The density of TaNb4N5 (C2/m) should come to 9.99 g/cm³, within 0.02 g/cm³. I searched for the pressure that does this, using r2SCAN in VASP 6.6.1. We can only run it at 0, 5, 10 and 15 GPa.

At 0 GPa, the result was 9.54 g/cm³. The value so far is too low. We know that pressure raises the density. So I tried 5 GPa next. It gives 9.70 g/cm³. A linear estimate from the last two runs puts the target near 14.1 GPa. I used 15 GPa, the closest setting available. The result was 9.98 g/cm³. This lies within the tolerance of the target. The search took three runs.